At which shear strain between [110] and [001] does Al4GaIr5 (P4/mmm) attain a mean nearest-neighbour distance of 2.577 Å (tolerance 0.002 Å)? This is addressed with CHGNet 0.3.0 calculations performed in the chgnet package. Calculations are available only at the following settings: 0, +1.5, +3 and +4.5 %.

The first run, at 0 %, gives 2.610 Å.

With the first result, obtained at the end of the range, exceeding the target, the remaining candidates all lie on one side. +1.5 % follows and yields 2.595 Å.

A straight line through the last two runs reaches the target at about +3.3 %. The nearest available setting, +3 %, gives 2.578 Å.

This agrees with the target within the tolerance. The search ends after three runs.